Setting the lattice parameter c of Al4Ni5Cu3 (P3m1) by means of pressure

This section looks for the pressure that gives Al4Ni5Cu3 (P3m1) a lattice parameter c of 9.82 Å, within 0.02 Å. All runs use PBEsol in VASP. Calculations are available only at 0, 5, 10, 15 and 20 GPa.

The first run is at 0 GPa. It gives 9.92 Å. A result that is too high calls for a change of setting. The change is chosen because pressure usually shortens the lattice parameters. 10 GPa is taken next. It yields 9.75 Å. The last two runs define a straight line. It meets the target at about 5.9 GPa. The next run is at 5 GPa, the nearest available setting, and gives 9.83 Å. This value is close enough to the target. The search is complete.